# Tuning the mean nearest-neighbour distance of Nb2SnPbO6 (P4/mmm) by varying the biaxial strain in the (100) plane

Using VASP with PBEsol, we search for the biaxial strain in the (100) plane at which the mean nearest-neighbour distance of Nb2SnPbO6 (P4/mmm) equals 2.179 Å within 0.001 Å. Calculations are possible at 0, +0.8, +1.6 and +2.4 %, but not at any setting in between.

At +2.4 %, the first calculation gives 2.192 Å. The value so far is too high. Since stretching a crystal usually moves its atoms apart, the next setting should be +1.6 %, which gives 2.188 Å.

From a straight line through the two most recent points, the target lies near -0.20 %. At 0 %, the nearest available setting, the result is 2.179 Å. This is within the tolerance, so the search stops here.